**Looking through crystals that contain lithium for the right maximum zone-centre phonon frequency without LO shift**

We have 11 crystals that contain lithium and want one whose maximum zone-centre phonon frequency without LO shift is 173.22 cm⁻¹, give or take 20.00 cm⁻¹. The maximum zone-centre phonon frequency without LO shift is calculated with r2SCAN in the unnamed plane-wave code, one candidate at a time. From previous calculations we know the volume per atom for every candidate. Here they are:

\begin{tabular}{lrr}
\hline
candidate & structure & volume per atom (Å³) \\
\hline
Li4TiNb3 & Im-3m & 15.276 \\
LiAl3 & Cu3Au type & 15.997 \\
Li2Te & antifluorite & 23.025 \\
BaLiScTeO6 & F-43m & 12.045 \\
Li2GaInS4 & I-4 & 21.387 \\
LiAl2AgS4 & I-4 & 20.529 \\
LiAlO2 & R-3m & 7.994 \\
LiAuB2C2 & P-3m1 & 10.878 \\
NaLiSc2Te4 & P4/mmm & 26.457 \\
Cs2LiSbI6 & Fm-3m & 43.305 \\
LiBS2 & I-42d & 14.764 \\
\hline
\end{tabular}

For crystals that contain lithium, past results suggest that a lower maximum zone-centre phonon frequency without LO shift usually comes with a larger volume per atom. We pick candidates with that in mind.

1. Our first calculation, for BaLiScTeO6, gives 767.99 cm⁻¹.
2. That is too high, so we moved to a crystal with a larger volume per atom: Cs2LiSbI6, at 43.305 Å³. It gives 177.92 cm⁻¹.

With that, we have found the crystal we wanted, and no further candidates need checking.